The aim of this numerical experiment is to find the pressure at which the band gap of HfO2 (P4_2/nmc) reaches 6.403 eV, within 0.004 eV, using HSE06@PBE calculations in GPAW. Before these calculations, the crystal structures had been relaxed with LDA. Within the present set of calculations, the setting can take only the values 0, 3, 6, 9 and 12 GPa, and values in between are not accessible.

The first run, at 9 GPa, gives 6.382 eV. Because the value is too low and the direction of the change is not yet known, a second calculation is carried out at 3 GPa, giving 6.424 eV. The linear estimate from the last two runs places the target at roughly 6.0 GPa, so the next run is made at 6 GPa, the nearest setting available. It gives 6.400 eV. That is close enough to the target, so the search stops at this point, having taken three runs.